Which of 13 crystals of space group P4/mmm has a net spin moment per atom of 0.9 μB, within 0.1 μB? The net spin moment per atom is calculated with PBE in VASP for one candidate at a time. From earlier calculations, the densities of states near the Fermi level of the candidates are as follows.

```
candidate   DOS within 0.2 eV of the Fermi level (states/eV per atom)
Cu6PdRuN2                                                         0.5
Mn2ZnCu                                                           0.9
Pr2VCrO6                                                          1.8
Ba2TaCoO6                                                         0.3
Fe3Pd2                                                            0.8
LaFeSO2                                                           0.6
VZnSO2                                                            0.3
Cr2CN                                                             0.7
La2TiVO6                                                          0.5
Sr2NbRuO6                                                         0.2
Co2PdPt                                                           1.2
Co5Si3Ge2                                                         0.6
La2AlFeSe6                                                        0.7
```

Earlier results for crystals of space group P4/mmm show that those with a higher density of states near the Fermi level mostly have a larger net spin moment per atom. This relation guides the choice among the candidates.

For Mn2ZnCu, the first candidate, the calculated net spin moment per atom is 1.7 μB. Too high a result calls for a lower density of states near the Fermi level. The choice falls on Ba2TaCoO6, whose density of states near the Fermi level is 0.3 states/eV per atom, and it gives 0.3 μB. The value falls short of the target, so the search moves to a higher density of states near the Fermi level, taking Cr2CN (0.7 states/eV per atom). Its result is 0.9 μB. With this result the search is complete after three runs, and this crystal is the one sought.